Screening crystals of three elements by maximum zone-centre phonon frequency without LO shift

Among 14 crystals of three elements, one with a maximum zone-centre phonon frequency without LO shift of 765.13 cm⁻¹ within 20.00 cm⁻¹ is the goal. We compute the maximum zone-centre phonon frequency without LO shift candidate by candidate with PET-OMat-S in UPET 0.3.1.

The known mean atomic mass of the candidates is collected in the following table.

```
candidate         mean atomic mass (u)
LuMn2Sb2 (P-3m1)                 105.7
Mg4CdO5 (I-4m2)                   29.0
TiAl5Ir (P4/mmm)                  53.6
In8AsN7 (R3)                      68.2
Si2GeC (P-4m2)                    35.2
TiPdSi2 (Pmc2_1)                  52.6
Mg4ZnPd (C2/m)                    44.8
ZrMnCu2 (P4mm)                    68.3
Li7VO6 (R3)                       14.0
ZrNb3Si4 (Pmm2)                   60.3
Ag4TeSe5 (I4/m)                   95.4
In4Sb3N (P-43m)                  104.8
Si3GeC2 (P6_3mc)                  30.2
HfV3O8 (C222)                     38.3
```

Earlier results indicate that, within crystals of three elements, the maximum zone-centre phonon frequency without LO shift is mostly lower where the mean atomic mass is higher. This trend guides the selection.

For the first candidate, LuMn2Sb2, the calculation gives 193.43 cm⁻¹. Since the value is too low, the search moves to Si3GeC2, whose mean atomic mass is lower at 30.2 u. Its result is 835.98 cm⁻¹. A straight line through the last two results puts the target at a mean atomic mass of about 38.5 u. Of the candidates left, HfV3O8 comes nearest with 38.3 u, and it gives 767.10 cm⁻¹. This crystal fits the target of 765.13 cm⁻¹, and the search concludes after three runs in total.